The task is to find, among 10 crystals that contain bromine, a crystal with a Debye temperature of 133 K to within 6 K. Each candidate is calculated in turn with PBEsol in VASP. The candidates and their volumes per atom, known from earlier calculations, are listed below.

```
candidate,volume per atom (Å³)
PbBr2 (Pnma),29.80
Cs2Rb2Br2O (I4/mmm),39.77
CsRb3I2Br2 (I4mm),38.80
RbBr (CsCl type),33.84
CsSnI2Br (Imma),43.52
LiBr (rock salt),19.79
Cs4I3Br (Im-3m),44.28
K3AgBr4 (Pm-3m),31.34
BaSr3Br2N2 (Pm),24.98
Ca2AsBr (R-3m),27.42
```

Previous results for crystals that contain bromine suggest that their Debye temperature mostly falls as the volume per atom rises, being lower where the volume per atom is larger. This relation guided which candidates were tried.

We begin with Cs4I3Br, which gives 123 K.

Since the result lies below the target, we turn to a crystal with a smaller volume per atom, namely CsSnI2Br (43.52 Å³), which yields 133 K.

This crystal therefore meets the target of 133 K, which completes the search after two runs.